This protocol describes a search through 15 crystals that contain tungsten for a minimum direct gap of 1.356 eV, within 0.040 eV. The candidates are calculated one by one with VASP 6.6.1 at the r2SCAN+rVV10 level.

For each candidate, the volume per atom is known from previous calculations, as listed here.

| candidate | volume per atom (Å³) |
|---|---|
| Hg2WO4 (C2/c) | 16.09 |
| WSeS (R3m) | 19.27 |
| WTeSe (P-3m1) | 23.20 |
| W3MoS8 (P-6m2) | 18.12 |
| WMo3Se8 (Pmm2) | 20.76 |
| WMo3Te7Se (P3m1) | 25.10 |
| WMoSe3S (P3m1) | 20.03 |
| W4Te7Se (Pm) | 25.23 |
| WSe2 (P6_3/mmc) | 20.67 |
| W2Te3Se (P3m1) | 24.45 |
| WSi2 (P6_222) | 13.27 |
| W2Se3S (Cm) | 20.08 |
| WTeSe (R3m) | 23.07 |
| WO3 (P6/mmm) | 15.01 |
| WMoSe2S2 (Cm) | 19.45 |

Previous results for crystals that contain tungsten suggest a rule we can use here: a larger volume per atom mostly comes with a smaller minimum direct gap. We pick candidates accordingly.

We begin with W4Te7Se. Result: 0.941 eV. That is too low, so a crystal with a smaller volume per atom is next: WSe2, with a volume per atom of 20.67 Å³. It gives 1.609 eV. Joining the two latest results by a straight line, we expect the target near a volume per atom of 22.40 Å³. We take WTeSe (R3m), whose volume per atom of 23.07 Å³ is nearest, and obtain 1.470 eV. From a linear estimate through the two most recent results, the target should lie at a volume per atom of about 25.04 Å³. The next candidate is WMo3Te7Se, with 25.10 Å³, and it gives 0.825 eV. The last two results, on a straight line, point to a volume per atom of roughly 23.43 Å³. Among those left, WTeSe (P-3m1) is closest (23.20 Å³). Result: 1.375 eV. The search is complete: this is the crystal we were after, found after five runs.